## Search over pressure for a target maximum zone-centre phonon frequency without LO shift in ZrHfSe4 (I-4m2)

Goal: a maximum zone-centre phonon frequency without LO shift of 222.9 cm⁻¹ (within 1.0 cm⁻¹) for ZrHfSe4 (I-4m2), reached by changing the pressure. Calculations were done with PBEsol in GPAW. The possible settings were 0, 1.5, 3 and 4.5 GPa, and runs were restricted to these.

At 0 GPa, the first calculation gave 205.5 cm⁻¹. After the first run at the end of the range gave too low a value, the only settings left were on one side of it. We ran 1.5 GPa next. The result was 215.4 cm⁻¹. A linear estimate from the last two runs gave about 2.6 GPa. At 3 GPa, the nearest available setting, the result was 223.1 cm⁻¹. That result met the target of 222.9 cm⁻¹, and no further runs were made.